Search for a target effective hole mass among crystals that contain barium

Which of 12 crystals that contain barium has an effective hole mass of 0.634 mₑ, to within 0.060 mₑ? The effective hole mass is obtained candidate by candidate from r2SCAN calculations in VASP. Each candidate's band gap has been determined in earlier calculations. The values are as follows.

```
candidate         structure  band gap (eV)
BaBrF                P4/nmm            5.4
BaSi6N8                Imm2            3.8
BaPbO2               P4/mmm            0.9
BaCaMg4P4              P2/m            1.6
CsBaI3                 Pnma            4.2
Ba3CaTa2O9         P6_3/mmc            4.2
Ba2SrHf4SnO12        I4/mmm            3.9
Ba3CdO4                Amm2            0.6
Ba2Ca2BiPS             I4mm            0.7
BaMgGe         half-Heusler            0.3
BaAl2SnO6             I-42m            1.4
BaAg2GeSeS3              Cm            0.9
```

In earlier work on crystals that contain barium, crystals with a larger band gap were mostly found to have a larger effective hole mass. The search uses this tendency to select candidates. The search begins with BaAl2SnO6, whose effective hole mass comes out as 1.149 mₑ. The value lies above the target. The search therefore moves to BaMgGe, with a smaller band gap of 0.3 eV, and obtains 0.618 mₑ. With its result inside the tolerance, this crystal is the one sought, and no further candidates are examined.